I want the pressure at which MgS (rock salt) has a minimum direct gap of 4.93 eV, to within 0.06 eV. To find it, I run r2SCAN calculations in the unnamed plane-wave code. Only the following settings can be computed: -2, -1, 0, 0.3, 0.7, 1.5, 3, 5, 7.5 and 10 GPa.

I start at −2 GPa, which gives 4.42 eV. Starting from the extreme setting gave a value that is too low, so I move inward to 1.5 GPa. The result is 4.80 eV.

The straight line through the last two runs crosses the target at about 2.70 GPa. I therefore calculate at 3 GPa, the nearest setting, which yields 4.94 eV. The result lies within the tolerance, and I end the search.